Our question is which of 13 crystals of three elements has a maximum zone-centre phonon frequency without LO shift of 620 cm⁻¹, allowing a tolerance of 20 cm⁻¹. We calculate the maximum zone-centre phonon frequency without LO shift with LDA in SIESTA, one candidate after another. For each candidate we also know the mean nearest-neighbour distance from previous calculations. These values are collected in the following table.

| candidate | structure | mean nearest-neighbour distance (Å) |
|---|---|---|
| AlCuTe2 | P3m1 | 2.5432 |
| VSbC2 | R3m | 1.9884 |
| ZnSiN2 | P3m1 | 1.7689 |
| MgAgP | P-62m | 2.5942 |
| InAlSb2 | P-4m2 | 2.6998 |
| Hf2In2O7 | C2/m | 1.9773 |
| ReSeS | R3m | 2.4307 |
| LiSc2Ru | Heusler | 2.7634 |
| Si2GeSn | R3m | 2.4486 |
| BaSiO3 | cubic perovskite | 2.0342 |
| TaSbS4 | Cm | 2.4634 |
| TaMoS4 | P-6m2 | 2.4165 |
| MgZnS2 | R-3m | 2.2283 |

Earlier results for crystals of three elements show that those with a larger mean nearest-neighbour distance mostly have a lower maximum zone-centre phonon frequency without LO shift, and we can use this to guide our choice.

Our first choice is Hf2In2O7. Its maximum zone-centre phonon frequency without LO shift turns out to be 932 cm⁻¹. This is too high, so we next try a crystal with a larger mean nearest-neighbour distance: TaMoS4, whose mean nearest-neighbour distance is 2.4165 Å. It gives 451 cm⁻¹. A linear estimate from the last two results gives a mean nearest-neighbour distance of about 2.2622 Å. The closest remaining candidate is MgZnS2, at 2.2283 Å. The result is 470 cm⁻¹. To bring the value up toward the target, we pick a crystal with a smaller mean nearest-neighbour distance, namely BaSiO3 with 2.0342 Å. It yields 525 cm⁻¹. Since the result is too low, the next candidate should have a smaller mean nearest-neighbour distance. VSbC2, at 1.9884 Å, gives 727 cm⁻¹. This is where the search finishes, and it finishes without finding the crystal we wanted. From what we have learned so far, and following the rule behind the search, its mean nearest-neighbour distance ought to fall between 1.9884 Å and 2.0342 Å. None of the remaining candidates has a mean nearest-neighbour distance in that interval, so no further runs are needed. For reference, the best result came from BaSiO3, at 525 cm⁻¹.